Ga (Cmce): lattice parameter c controlled by pressure

For Ga (Cmce), the pressure is sought at which the lattice parameter c equals 4.4268 Å within 0.0090 Å. All runs use PBE in GPAW 26.7.0. Calculations are available only at the following settings: 0, 2, 4 and 8 GPa.

At 2 GPa, the starting point, the result is 4.5415 Å. It is known that pressure usually shortens the lattice parameters. With the current value too high, the next run uses 4 GPa and yields 4.4920 Å. On a straight line through the previous two results the target falls at about 6.6 GPa. Running at 8 GPa, the nearest setting, gives 4.4208 Å. Here the result is close enough to 4.4268 Å to fall within the tolerance, which ends the search.